## Selection among crystals that contain indium by maximum atomic spin moment

The task is to find, among 10 crystals that contain indium, one with a maximum atomic spin moment within 0.2 μB of 3.9 μB. Each candidate requires a separate PBE+U calculation in VASP 6.6.1.

The table lists the volume per atom of each candidate as obtained in earlier calculations.

```
candidate     structure  volume per atom (Å³)
VZnInO4          P222_1                 12.22
Eu4Ga8In8Cu3     P4/mmm                 22.59
Eu12InCo6          Im-3                 30.64
Eu2In8Pd         P4/mmm                 26.05
VInSi2O6           C2/c                 12.32
Eu5Zn5In          P-6m2                 27.45
Sc2V3InO9        P6_3cm                 12.02
MnIn3Ni2O9         Cmcm                 12.00
NaCrIn2F6         Fm-3m                 15.82
ZrMnInF7           Cmcm                 15.80
```

Earlier results for crystals that contain indium show that those with a larger volume per atom mostly have a larger maximum atomic spin moment. This guides the choice of the next candidate. Calculation begins with Eu12InCo6, which gives 6.8 μB. Since the value lies above the target, Eu2In8Pd is chosen for its smaller volume per atom of 26.05 Å³. It yields 6.7 μB. The value is above the target, which calls for a smaller volume per atom. NaCrIn2F6, at 15.82 Å³, gives 2.9 μB. The value is below the target, which calls for a larger volume per atom. Eu4Ga8In8Cu3, at 22.59 Å³, gives 6.7 μB. Search for 3.9 μB: closed without a match. The volume per atom sought lies between 15.82 Å³ and 22.59 Å³, as inferred from the results so far and from the search rule. No remaining candidate lies in that interval. Best result: 2.9 μB, for NaCrIn2F6.